## A target density of states near the Fermi level and where to find it among crystals that contain niobium

We want a crystal with a density of states near the Fermi level of 0.580 states/eV per atom, give or take 0.030 states/eV per atom, from a set of 11 crystals that contain niobium. Each candidate gets its own r2SCAN calculation in VASP.

Here is the mean nearest-neighbour distance of each candidate, from earlier calculations.

| candidate | mean nearest-neighbour distance (Å) |
|---|---|
| Ta2NbCN2 (Amm2) | 2.10 |
| NbAs (P6_3/mmc) | 2.63 |
| Nb3Mo4 (C2/m) | 2.75 |
| Ta3Nb5 (Pmmm) | 2.85 |
| TaNb2P2C (Cm) | 2.35 |
| NbGaCS (R3m) | 2.24 |
| TaNbCN (P4/mmm) | 2.22 |
| Ti2Ta2Nb2C3 (C2/m) | 2.15 |
| NbPt2 (I4/mmm) | 2.75 |
| TiNb4Ru5 (P4/mmm) | 2.71 |
| TiNbN2 (R-3m) | 2.14 |

We can use a trend seen before in crystals that contain niobium: a larger mean nearest-neighbour distance mostly comes with a higher density of states near the Fermi level. It points to the next candidate. The search opens with TaNbCN, whose density of states near the Fermi level is 0.388 states/eV per atom. That is below the target. A crystal with a larger mean nearest-neighbour distance should help, so NbGaCS (2.24 Å) is next, giving 0.187 states/eV per atom. With NbGaCS the result moved further from the target, so the mean nearest-neighbour distance is only a rough guide. We continue. Since the result is too low, we turn to NbAs, which has a larger mean nearest-neighbour distance (2.63 Å). It gives 0.571 states/eV per atom. This is the one. No further candidates are needed.